Which of the crystals of space group Cm has the wanted density

Out of 13 crystals of space group Cm, we want the one with a density of 6.593 g/cm³, within 0.100 g/cm³. Calculations use PBEsol in VASP 6.6.1 and treat one candidate at a time. The table lists the mean atomic mass of the candidates, which is known in advance.

| candidate | mean atomic mass (u) |
|---|---|
| Mg5PbSe4S2 | 59.1 |
| La2C2SO | 58.3 |
| Mg6Bi3As | 84.8 |
| Mg3CdTe4 | 87.0 |
| CaMg2CdTe4 | 88.9 |
| SnPb2Te2Se | 144.5 |
| Al3Ga2BSb6 | 80.1 |
| Mg2ZnCdTe4 | 92.1 |
| Cd5HgTeSe5 | 107.1 |
| MgZn2CdO4 | 41.4 |
| Cd3HgS4 | 83.3 |
| NaLiAlCoO4 | 22.5 |
| Zn4Se3S | 66.3 |

Earlier results for crystals of space group Cm show that those with a higher mean atomic mass mostly have a higher density. We use this to decide which candidate to try next. The first calculation, for Mg5PbSe4S2, gives 3.689 g/cm³. With the value too low, the next choice is SnPb2Te2Se, which has a higher mean atomic mass of 144.5 u and gives 7.758 g/cm³. From the last two results, a linear estimate gives a mean atomic mass of about 120.0 u. Among the crystals not yet calculated, Cd5HgTeSe5 is closest with 107.1 u. Its result is 6.069 g/cm³. After three runs, we can close the search without a hit. The results and the guiding rule place the wanted mean atomic mass between 107.1 u and 144.5 u, and no remaining candidate lies there. The nearest value we found belongs to Cd5HgTeSe5, with 6.069 g/cm³.